# The elastic constant C12 of crystals with the fluorite structure: a targeted search

This page records a search among 11 crystals with the fluorite structure for an elastic constant C12 of 107.8 GPa (tolerance 4.0 GPa). Each candidate was calculated individually with PET-MAD-S 1.6 as implemented in UPET. The following table lists the mean nearest-neighbour distance of each candidate, taken from earlier calculations.

| candidate | mean nearest-neighbour distance (Å) |
|---|---|
| BaCl2 | 3.1782 |
| LaH2 | 2.4566 |
| AuGe2 | 2.7121 |
| SrCl2 | 3.0261 |
| CaCl2 | 2.9013 |
| SnH2 | 2.3122 |
| CoSi2 | 2.2990 |
| CaF2 | 2.3606 |
| SbO2 | 2.2845 |
| MoH2 | 1.9023 |
| LiGa2 | 2.5427 |

Within crystals with the fluorite structure, the mean nearest-neighbour distance and the elastic constant C12 have mostly moved in opposite directions in earlier results, those with a larger mean nearest-neighbour distance having a lower elastic constant C12. The next candidate is chosen accordingly.

1. A first calculation on SrCl2 yields 20.7 GPa.
2. The next candidate is SbO2, selected for its smaller mean nearest-neighbour distance of 2.2845 Å, since the previous value was too low. Its result is 99.8 GPa.
3. The value lies below the target. MoH2, whose mean nearest-neighbour distance is smaller at 1.9023 Å, is therefore calculated next and gives 109.0 GPa.

The result falls within the tolerance, so this crystal is the one that was looked for, and the search ends after three runs.